**Finding the biaxial strain in the (0001) plane that gives La2ScAlO6 (R-3) a chosen density**

For La2ScAlO6 (R-3), the question is which biaxial strain in the (0001) plane gives a density of 5.872 g/cm³ within 0.010 g/cm³. It is answered with PBE calculations, run in Quantum ESPRESSO. Runs are possible at -0.8, 0, +0.8 and +1.6 %, and not at any setting in between.

A first run is made at 0 %. It gives 6.002 g/cm³. Here the value is too high, and stretching a crystal usually lowers its density. This points to +0.8 % as the next setting, which yields 5.937 g/cm³. Drawing a straight line through the two latest points puts the target at roughly +1.60 %. At +1.6 %, the nearest available setting, the result is 5.871 g/cm³. Since this falls within the tolerance, the search is complete after three runs.